# Finding the strain along [010] under uniaxial stress that gives TiVO4 (P2_1/m) a target volume per atom

We look for the strain along [010] under uniaxial stress that brings the volume per atom of TiVO4 (P2_1/m) to 16.62 Å³, with a tolerance of 0.02 Å³. Each run uses MACE-MPA-0+D3(BJ) in MACE. Only the settings -3, -2, -1 and 0 % are available for runs.

Run one uses 0 % and returns 16.74 Å³. The current value is too high. From physics we know that stretching a crystal usually gives it more volume, so −1 % is the sensible next choice. It yields 16.62 Å³. That meets the target within the tolerance. The search ends here, after two runs.